Which of 10 crystals of space group R-3m that contain nitrogen has a Young's modulus of 158 GPa, within 20 GPa? We calculate the Young's modulus with PET-OMAD-S in UPET 0.3.1, one candidate at a time. The following table collects the volume per atom of the candidates, as earlier calculations give it.

| candidate | volume per atom (Å³) |
|---|---|
| Ca2BrN | 19.77 |
| MoSiN2 | 8.78 |
| Sr2BrN | 23.74 |
| Sn2NCl | 19.77 |
| Ti3VC2N2 | 9.28 |
| Ti3Nb2N5 | 9.78 |
| Hf2Ti2C3N | 10.92 |
| Ba2BrN | 28.46 |
| ZnSiN2 | 8.51 |
| NbAuN2 | 13.02 |

Among crystals of space group R-3m that contain nitrogen, a larger volume per atom mostly goes with a lower Young's modulus, as earlier results show. The search uses this to choose its candidates.

1. The search starts with Sr2BrN, whose Young's modulus comes out as 72 GPa.
2. Too low, so we pick a crystal with a smaller volume per atom, namely Ca2BrN at 19.77 Å³. It yields 95 GPa.
3. Joining the last two results by a straight line, we expect the target at a volume per atom of about 8.90 Å³. MoSiN2, at 8.78 Å³, lies nearest and gives 550 GPa.
4. Too high, so we pick a crystal with a larger volume per atom, namely Hf2Ti2C3N at 10.92 Å³. It yields 425 GPa.
5. This is too high, so the next candidate has a larger volume per atom: NbAuN2, with 13.02 Å³. It gives 154 GPa.

The crystal thus fulfils the condition, and the search ends after five runs.